Target: density of LaHfNO2 (Pmma) equal to 8.712 g/cm³, tolerance 0.020 g/cm³. Variable: pressure. Method: MACE-MPA-0+D3(BJ). Program: MACE. Runs are available only at the following settings: 0, 3, 6, 9 and 12 GPa.

The first run is made at 6 GPa and gives 8.962 g/cm³.

The current result is too high. It is known that pressure raises the density. Accordingly, 0 GPa is chosen next. Result: 8.703 g/cm³. The result agrees with the target of 8.712 g/cm³ within the tolerance. The search is complete after two runs.